Target: a band gap of 5.651 eV ± 0.007 eV for Si3GeO8 (C2). Parameter varied: biaxial strain in the (001) plane. Method: r2SCAN, GPAW. The available settings are limited to -2.4, -1.2, 0, +1.2 and +2.4 %, and each run uses one of these.

At 0 % the first result is 5.628 eV. With the result below the target and only one point available, a probe at -2.4 % follows and yields 5.679 eV.

A straight line through the last two runs reaches the target at about -1.1 %. The nearest available setting is -1.2 %, which gives 5.655 eV. The result agrees with the target of 5.651 eV to within the tolerance, so the search is complete after three runs.